For RuB4 (Pnnm), the lattice parameter a depends on pressure. The aim is a value of 4.796 Å, within 0.002 Å. The calculations are done with MACE-MPA-0 in MACE 0.3.16. The settings at which a calculation may be performed are restricted to 0, 2, 4, 6 and 8 GPa.

The first run is at 0 GPa. It gives 4.833 Å. So far the result was too high. It is known that pressure usually shortens the lattice parameters. That pointed to 4 GPa as the next setting. The run gave 4.808 Å. Draw a straight line through the last two results. It meets the target near 5.9 GPa. The closest setting is 6 GPa, which gives 4.797 Å. This result is within the tolerance. In total the search used three runs.